The aim here is to find the biaxial strain in the (001) plane at which B2SbAs (P-4m2) has a density of 6.149 g/cm³, give or take 0.010 g/cm³. Each run uses LDA in GPAW. For this, the options are -2.25, -1.5, -0.75 and 0 %, with nothing outside that list.

We start at -0.75 %, which gives 6.012 g/cm³. The value so far is too low. Since stretching a crystal usually lowers its density, the next run uses -1.5 %, which gives 6.078 g/cm³. Using a straight line through the two latest runs, the estimate is about -2.31 %. The nearest setting available is -2.25 %. Result: 6.146 g/cm³. This is close enough to 6.149 g/cm³, and the search ends.